This section identifies a crystal among 9 films that contain sulfur whose electron affinity equals 4.4 eV within 0.1 eV. Each candidate is calculated in turn with r2SCAN in GPAW 26.7.0.

For each candidate, the band gap is known from earlier calculations, as the following table shows.

<table>
<tr><th>candidate</th><th>crystal structure</th><th>film</th><th>band gap (eV)</th></tr>
<tr><td>SrS(001)</td><td>rock salt</td><td>17.9 Å</td><td>2.94</td></tr>
<tr><td>CdBiS2Br(010)</td><td>C2/m</td><td>8.0 Å</td><td>2.27</td></tr>
<tr><td>Sr2SeS(110)</td><td>P4/mmm</td><td>15.5 Å</td><td>2.84</td></tr>
<tr><td>Rb2S(111)</td><td>antifluorite</td><td>4.5 Å</td><td>2.10</td></tr>
<tr><td>MgBeHgS3(11-20)</td><td>P3m1</td><td>3.9 Å</td><td>2.89</td></tr>
<tr><td>Mg3Se2S(11-20)</td><td>P3m1</td><td>4.1 Å</td><td>3.40</td></tr>
<tr><td>MgCdS2(11-20)</td><td>R-3m</td><td>3.8 Å</td><td>1.95</td></tr>
<tr><td>BaMoS4(001)</td><td>I4_1/a</td><td>8.1 Å</td><td>1.59</td></tr>
<tr><td>CdS(10-10)</td><td>wurtzite</td><td>3.6 Å</td><td>2.36</td></tr>
</table>

The choice of candidates follows a trend seen in earlier results for films that contain sulfur. In these, a larger band gap usually comes with a smaller electron affinity.

The first candidate is Mg3Se2S(11-20), whose electron affinity comes out at 3.0 eV. The result lies below the target, which points to Sr2SeS(110) with its smaller band gap of 2.84 eV. It yields 1.9 eV. Against expectation, the result for Sr2SeS(110) is further from the target, so the band gap gives only partial guidance. We keep searching. To bring the value up, we move to BaMoS4(001), which has a smaller band gap (1.59 eV). Its result is 4.4 eV. The crystal thus meets the target of 4.4 eV, and no further candidate is needed.